We calculate the electronic permittivity of 11 crystals that contain silicon one after another, with LDA in VASP, until one lands within 0.100 of 4.277. Earlier calculations supply the band gaps listed here for all candidates.

| candidate | structure | band gap (eV) |
|---|---|---|
| CaZnSi2O6 | C2/c | 4.24 |
| SiO2 | P3_221 | 5.76 |
| Hf2SiSnO8 | I-4m2 | 3.58 |
| MgSiO3 | C2/m | 4.68 |
| Si2GeN4 | R3m | 2.56 |
| MgZnSi2O6 | R3 | 4.84 |
| LiSi2N3 | Cmc2_1 | 4.97 |
| Si7GeC8 | P3m1 | 1.48 |
| SiGe3O8 | Immm | 2.56 |
| Li2SiO3 | Cmc2_1 | 5.38 |
| CaCdSi2O6 | C2/c | 3.60 |

In crystals that contain silicon, a larger band gap usually comes with a lower electronic permittivity, according to earlier results. The search relies on this.

For SiO2, the first candidate, the calculation gives 2.530. The value is too low. Next comes CaZnSi2O6, with a smaller band gap of 4.24 eV, and it gives 3.303. That is too low, so the next candidate has a smaller band gap: Hf2SiSnO8, at 3.58 eV. It gives 4.328. The value falls within the tolerance, which makes this the crystal the search looks for.